For Li2TaNbO6 (R3), the pressure is sought at which the effective hole mass equals 2.093 mₑ to within 0.003 mₑ. The runs use r2SCAN in VASP 6.6.1. Before these calculations, the structures were relaxed with PBEsol. Calculations can be done at 0, 1.5, 3, 4.5 and 6 GPa and at no other setting.

Starting at 0 GPa, the result is 2.086 mₑ.

A value that is too low at the outermost setting leaves a single direction open. The search therefore continues with 1.5 GPa and obtains 2.093 mₑ. The result lies close enough to 2.093 mₑ, so the search stops after two runs.